**Selecting a crystal with a target effective hole mass from crystals that contain aluminium**

Among 9 crystals that contain aluminium, the aim was to find one with an effective hole mass of 1.087 mₑ within 0.040 mₑ. The effective hole mass was calculated for one candidate at a time with AM05 in VASP. The geometries used here were taken from earlier relaxations with PBEsol. Earlier calculations had given the minimum direct gap of every candidate. These values are collected in the following table.

| candidate | structure | minimum direct gap (eV) |
|---|---|---|
| Al2GaF9 | P4/mmm | 5.882 |
| YAlO3 | R-3c | 5.105 |
| AlGa4As3P2 | I-4m2 | 1.259 |
| AlGa2In3P6 | C2 | 1.255 |
| Al2InN3 | P6_3mc | 1.327 |
| ScAlO3 | R3c | 4.845 |
| AlInB2P4 | Amm2 | 0.333 |
| YAlGa2P4 | Pm | 1.139 |
| Al2GaBN4 | P3m1 | 3.305 |

Candidates were selected using the trend found earlier for crystals that contain aluminium: a larger minimum direct gap mostly came with a larger effective hole mass.

The first candidate was Al2GaBN4, for which the effective hole mass came out as 0.717 mₑ.

Since the value fell short of the target, the next candidate had a larger minimum direct gap. This was ScAlO3 (4.845 eV), which gave 1.078 mₑ.

This value agreed with the target of 1.087 mₑ within the tolerance, and the crystal was taken as the one sought.